We asked at which strain along [110] under uniaxial stress the uniaxial stress of Au2WS4 (P-42m) reaches −0.7 GPa, to within 0.1 GPa, and answered this with PBE+D3(BJ) calculations in VASP 6.6.1. Only the settings -3, -1.5, +1.5 and +3 % are accessible in these calculations.

We started at +3 %, which gives 1.4 GPa. Our value is too high. We know that more stretching needs more tensile stress, so the next setting to try is +1.5 %, and it yields 0.7 GPa.

Fitting a straight line to the last two points gives an estimate of about −1.5 %. The next run is at the nearest available setting, −1.5 %, and gives −0.7 GPa. With this, the target of −0.7 GPa is met within the tolerance, and the search is finished after three runs.